Matching a target c-axis lattice thermal conductivity at 300 K among crystals of three elements

Among 11 crystals of three elements, which one comes to a c-axis lattice thermal conductivity at 300 K of 33.56 W/(m K), within 1.00 W/(m K)? To find out, r2SCAN calculations are run in the unnamed plane-wave code, one crystal at a time. Below, the candidates are listed with their known mean atomic masses.

<table>
<tr><th>candidate</th><th>structure</th><th>mean atomic mass (u)</th></tr>
<tr><td>ZnCd2Te3</td><td>P3m1</td><td>112</td></tr>
<tr><td>TiSnO4</td><td>I4_1md</td><td>38</td></tr>
<tr><td>Ga4In3P7</td><td>R3m</td><td>60</td></tr>
<tr><td>AlIn4N5</td><td>R3m</td><td>56</td></tr>
<tr><td>ZnBeS2</td><td>I-42d</td><td>35</td></tr>
<tr><td>Mg2Cd3Te5</td><td>R3m</td><td>102</td></tr>
<tr><td>AlGa4P5</td><td>I-4m2</td><td>46</td></tr>
<tr><td>Ga5InN6</td><td>P3m1</td><td>46</td></tr>
<tr><td>BaWO4</td><td>I4_1/a</td><td>64</td></tr>
<tr><td>Al3Ga2As5</td><td>I-4m2</td><td>60</td></tr>
<tr><td>Cd6SeS5</td><td>P3m1</td><td>76</td></tr>
</table>

Earlier results for crystals of three elements show that those with a higher mean atomic mass mostly have a lower c-axis lattice thermal conductivity at 300 K. This guides the choice of the next candidate.

1. For Ga5InN6, the first candidate, the result is 49.57 W/(m K).
2. Above the target. Next is Cd6SeS5, with a mean atomic mass of 76 u, which is higher. The calculation gives 6.19 W/(m K).
3. Through the last two results a straight line suggests a mean atomic mass near 57 u. AlIn4N5, at 56 u, is the nearest of the remaining candidates and gives 32.93 W/(m K).

So this crystal meets the target 33.56 W/(m K), and no further candidates need to be checked.